There are 14 films with (10-10) faces to choose from. The target is an electron affinity of 1.9 eV, with a tolerance of 0.1 eV. The candidates are calculated one after another with HSE06@PBE in GPAW. These calculations start from structures that had already been relaxed with PBE. We begin with known values. The following table gives the band gap of each candidate from earlier calculations.

```
candidate        crystal structure                    film  band gap (eV)
MgTe(10-10)               wurtzite                  12.0 Å          3.186
LiCl(10-10)               wurtzite                  13.6 Å          7.014
Li4ICl3(10-10)                   –  14 Å, I at the surface          4.335
LiMgP(10-10)                 P-62m                  22.7 Å          1.057
BN(10-10)                 wurtzite                   6.6 Å          5.481
GaIn5P6(10-10)                P31m                  12.5 Å          1.800
GaP(10-10)                wurtzite                  13.4 Å          2.068
Mg3Te2Se(10-10)             P6_3mc                   7.8 Å          3.010
CdS(10-10)                wurtzite                   7.3 Å          2.461
GaInS3(10-10)                  R32                   7.4 Å          2.228
AlIn5N6(10-10)                P31m                   5.3 Å          1.182
SiC(10-10)                wurtzite        13.4 Å, H-capped          3.604
KAlMo2O8(10-10)              P-3m1                   9.7 Å          2.127
InP(10-10)                wurtzite                  10.9 Å          1.536
```

Among films with (10-10) faces, a larger band gap mostly goes with a smaller electron affinity. This is known from earlier results. It helps us choose the next candidate.

I started with GaP(10-10). The calculation gives 3.6 eV. This is too high. The next choice is Li4ICl3(10-10), which has a larger band gap of 4.335 eV. Its result is 2.0 eV. The target of 1.9 eV is met within the tolerance. The search over crystals took two runs.